Here the aim is to adjust the strain along [0001] under uniaxial stress until the minimum direct gap of GaInS3 (R-3) comes within 0.007 eV of 0.505 eV. Each run is a calculation with PBE in VASP. Only the settings -1.5, -0.75, 0, +0.75 and +1.5 % are available for the calculations.

Our starting point is 0 %, which gives 0.448 eV. This is too low. Since a single run does not tell us in which direction to go, we make a second run at -0.75 %, which gives 0.490 eV. The direction was correct, but the target has not yet been reached. Continuing to -1.5 %, we obtain 0.526 eV. The search ends without a setting that meets the tolerance. The target of 0.505 eV lies between the results for -1.5 % and -0.75 %, which are neighbouring settings, but neither result is close enough. The closer of the two is -0.75 %, with 0.490 eV. A straight line between the two results reaches the target at about -1.06 %.